**Screening crystals of space group Cm by effective electron mass**

Task: among 8 crystals of space group Cm, find one with an effective electron mass of 0.149 mₑ, within 0.020 mₑ. I compute one candidate at a time, using PBEsol in GPAW 26.7.0. Before computing the values, I relaxed the structures with PBE.

From previous calculations, the candidates have the following minimum direct gaps:

```
candidate   minimum direct gap (eV)
ScGaN2                          2.8
Sc3InO6                         3.4
ScIn5N6                         0.3
AlGa2InS6                       1.1
Ga4AsP3                         1.1
Y3Al3In2N8                      1.4
Ga7InAs3P5                      0.7
Y2SiGeO7                        4.3
```

Previous results for crystals of space group Cm link minimum direct gap and effective electron mass. Those with a larger minimum direct gap mostly have a larger effective electron mass, and I choose on that basis.

The first calculation, for ScGaN2, gives 0.347 mₑ. That is above the target. Next is Y3Al3In2N8, with a smaller minimum direct gap of 1.4 eV. Result: 0.243 mₑ. The result is above the target, so the next pick has a smaller minimum direct gap. That is Ga7InAs3P5, with 0.7 eV, and it gives 0.053 mₑ. Too low a result was obtained, and the next candidate, AlGa2InS6, was picked for its larger minimum direct gap of 1.1 eV. Its result is 0.155 mₑ. This crystal fits, which ends the search.